### Crystals of four elements screened for a given minimum direct gap

Among 15 crystals of four elements, one with a minimum direct gap of 3.80 eV, within 0.20 eV, was sought. Each candidate was calculated in turn with PBE in VASP 6.6.1. The crystal structures had been relaxed with LDA beforehand. The mean atomic mass of each candidate was already known and is listed below.

```
candidate           mean atomic mass (u)
MgCd4SeS4 (I-4m2)                   68.1
TaPb2BiO6 (I4/m)                    90.0
BaSrZr2O6 (Amm2)                    50.3
HfSiSnO6 (P2)                       46.8
CaHfO2F2 (R3m)                      48.1
Sr2HfPbO6 (Fm-3m)                   65.7
Al4InBN6 (P3m1)                     26.5
Hf2SiGeO8 (I-4)                     48.8
Ba2LaSbS6 (Fm-3m)                   72.8
Sr2CaTi3O9 (Cmmm)                   33.5
LaYNb2O8 (C2)                       45.1
Cd4PbSeS4 (I-4m2)                   86.4
Pb3TeSeS (P3m1)                    143.4
ScAlInN3 (C2/m)                     38.1
LuSc2BiO6 (P4/mmm)                  57.0
```

For crystals of four elements, a higher mean atomic mass had mostly gone with a smaller minimum direct gap in earlier results, and this was used to decide which candidate to try.

BaSrZr2O6 came first and gave a minimum direct gap of 3.59 eV.

The result was too low. Next came HfSiSnO6, with a lower mean atomic mass of 46.8 u, which gave 3.71 eV.

This crystal met the target within the tolerance, so the search ended here.